# Finding the right strain along a shortest lattice vector under uniaxial stress for a target band gap of WS2 (single layer)

We want to find the strain along a shortest lattice vector under uniaxial stress at which WS2 (single layer) has a band gap of 1.842 eV, to within 0.020 eV. The calculations use WC in GPAW. Keep in mind that the runs are limited to 0, +1.5, +3 and +4.5 %.

We start at 0 % and get 1.914 eV. We started at the edge of the range and landed too high. From here the search can only go one way, so we try +1.5 %. This gives 1.838 eV. This is within the tolerance, and no further runs are needed. If we interpolate between the runs, the value hits 1.842 eV exactly at roughly +1.42 %.